Among 12 crystals that contain zirconium, one with a density of states near the Fermi level of 0.539 states/eV per atom, within 0.020 states/eV per atom, is sought. Calculations use r2SCAN in GPAW 26.7.0, one candidate per run. The crystal structures were relaxed beforehand with a different method, PBE.

For guidance, the already known mean atomic mass of the candidates is tabulated below.

```
candidate          mean atomic mass (u)
ZrPd (CsCl type)                     99
ZrC (rock salt)                      52
Zr2HfC3 (I4/mmm)                     66
Zr3Se (P6_322)                       88
ZrTaC2 (R-3m)                        74
Zr2TiTaSi4 (Pmm2)                    65
ZrTaGe2 (R-3m)                      104
ZrTaSi2 (R-3m)                       82
ZrTaGe2 (Pmmm)                      104
ZrAg (P4/nmm)                       100
ZrNiRuSi2 (I-4m2)                    61
ZrSi2 (Cmcm)                         49
```

Within crystals that contain zirconium, earlier results link a higher mean atomic mass to a higher density of states near the Fermi level in most cases. The selection relies on this.

Candidate 1: Zr2HfC3. Result: 0.120 states/eV per atom. The last value is too low. Moving to a higher mean atomic mass, the next candidate is ZrPd, with 99 u. It gives 1.119 states/eV per atom. From a straight line through the two latest results, the target corresponds to a mean atomic mass of about 80 u. The next candidate is ZrTaSi2, at 82 u, with a result of 0.535 states/eV per atom. The target of 0.539 states/eV per atom is met by this crystal, and the search stops here.